Target: elastic constant C44 = 107.5 GPa ± 3.0 GPa. Candidates: 10 crystals of the Cu3Au type that contain palladium. Method: PET-OMat-S in UPET 0.3.1, one candidate per run. The table lists the formation energy of each candidate as obtained in earlier calculations.

```
candidate  formation energy (eV/atom)
YPd3                          −0.8682
MgPd3                         −0.4825
Pd3Ge                         −0.3776
PdRh3                          0.0871
LaPd3                         −0.8085
Mg3Pd                         −0.3510
PdRu3                          0.2505
V3Pd                           0.0164
Pd3Ru                          0.1997
ScPd3                         −0.8491
```

For crystals of the Cu3Au type that contain palladium, earlier results indicate that the elastic constant C44 is mostly higher where the formation energy is higher. The search uses this as a guide.

Calculation begins with Mg3Pd, which gives 52.6 GPa. Since the value lies below the target, Pd3Ru is chosen for its higher formation energy of 0.1997 eV/atom. It yields 100.9 GPa. Too low. Next: PdRu3, with a higher formation energy (0.2505 eV/atom). Result: 188.6 GPa. For the target of 107.5 GPa, the results so far and the search rule place the formation energy of the wanted crystal between 0.1997 eV/atom and 0.2505 eV/atom. None of the untried candidates falls within these bounds. The nearest value found was 100.9 GPa, for Pd3Ru.